## Mean nearest-neighbour distance of W3MoS8 (Imm2) as a function of biaxial strain in the (010) plane

The mean nearest-neighbour distance of W3MoS8 (Imm2) was to be brought to 2.411 Å, within 0.001 Å, by choice of the biaxial strain in the (010) plane. The runs used PBE+D3(BJ) in VASP. Only the settings -2, -1, 0, +1 and +2 % were available for the runs.

The run at 0 % came first and gave 2.404 Å. With the value so far too low, the search moved to the side indicated by the physics, because stretching a crystal usually moves its atoms apart. The run at +2 % gave 2.417 Å. A straight line through the last two runs reached the target at about +1.1 %. The nearest setting available, +1 %, gave 2.411 Å. This was close enough to 2.411 Å, and the search was closed after three runs.